### The formation energy we want: a search through crystals that contain lead

The question is which of 12 crystals that contain lead has a formation energy of -0.7166 eV/atom, within 0.1000 eV/atom. I calculate the formation energy with MACE-MPA-0 in MACE 0.3.16, one candidate at a time.

The table below lists the mean nearest-neighbour distance of each candidate from earlier calculations.

```
candidate          mean nearest-neighbour distance (Å)
ZnPb3 (Fm-3m)                                   3.3478
SnPbP2 (P2/c)                                   2.4395
Hf2SiPbO8 (I-4m2)                               1.8887
HfSi2PbO8 (P3)                                  1.6964
TiPbS4 (Cmmm)                                   2.4537
HgPbO3 (R-3c)                                   2.2197
HfNiPb5 (P4/mmm)                                2.9854
HfAl2PbO6 (R32)                                 1.9957
Pb4TeSeO2 (P2/m)                                2.6811
SrSi2Pb2 (P-3m1)                                2.9286
CaPbO2 (Pmma)                                   2.3208
RuPbSe4 (Cmmm)                                  2.5474
```

Earlier results for crystals that contain lead show that those with a larger mean nearest-neighbour distance mostly have a higher formation energy, and I use that to guide the choice. First comes SnPbP2. Its formation energy is 0.0375 eV/atom. The value is too high. Next is HgPbO3, with a smaller mean nearest-neighbour distance of 2.2197 Å, and it gives -0.7409 eV/atom. This meets the target -0.7166 eV/atom within the tolerance, and the search ends with this crystal.